Search across films that contain zinc for a given ionisation energy

The aim is to find, among 16 films that contain zinc, one with an ionisation energy of 6.023 eV within 0.060 eV. Candidates are calculated one by one using HSE06 in VASP. These calculations start from structures that had already been relaxed with PBEsol.

Each candidate's band gap has already been calculated. The values are summarised in the table below.

| candidate | crystal structure | film | band gap (eV) |
|---|---|---|---|
| ZnSe(110) | zinc blende | 8.0 Å | 3.04 |
| ZnHg2Te2S(010) | Imm2 | 8.8 Å | 1.28 |
| ZnCdTe2(11-20) | P3m1 | 4.4 Å | 3.29 |
| MgZn2CdS4(11-20) | R3m | 9.8 Å | 3.43 |
| Zn3Hg2SeS4(010) | Imm2 | 7.9 Å | 1.90 |
| Zn2TeS(11-20) | P3m1 | 6.1 Å | 3.04 |
| TiZnO3(10-11) | R-3 | 8.4 Å | 4.45 |
| ZnCd3Se3S(010) | Cm | 10.4 Å | 2.55 |
| Zn2TeSe(10-10) | – | 7 Å, Se at the surface | 2.87 |
| CdZnS2(11-20) | R3m | 9.8 Å | 3.07 |
| Zn3CdHgS5(11-20) | R3m | 5.9 Å | 2.82 |
| MgZnHg3Te5(100) | Imm2 | 9.1 Å | 1.72 |
| ZnO(110) | rock salt | 9.1 Å | 1.56 |
| Zn2NCl(010) | Pna2_1 | 10.9 Å | 3.41 |
| ZnCdTeSe(11-20) | R3m | 8.6 Å | 2.43 |
| ZnCd2SeS2(100) | Imm2 | 6.1 Å | 2.87 |

Among films that contain zinc, a larger band gap has mostly gone with a higher ionisation energy in earlier results. The search uses this to decide which candidate to try. The first candidate is ZnCdTe2(11-20), with a calculated ionisation energy of 6.093 eV. Too high. The next choice is CdZnS2(11-20), whose band gap of 3.07 eV is smaller, and it yields 6.711 eV. The rule of thumb fails for CdZnS2(11-20), whose result lies further from the target. The band gap alone does not decide the outcome, and the search carries on. Since the value is too high, Zn3Hg2SeS4(010) is tried next because of its smaller band gap of 1.90 eV. Its result is 5.848 eV. A straight line through the last two results puts the target at a band gap of about 2.14 eV. Of the remaining candidates, ZnCdTeSe(11-20) comes closest (2.43 eV), and it gives 5.986 eV. This crystal meets the target of 6.023 eV, which concludes the search after four runs.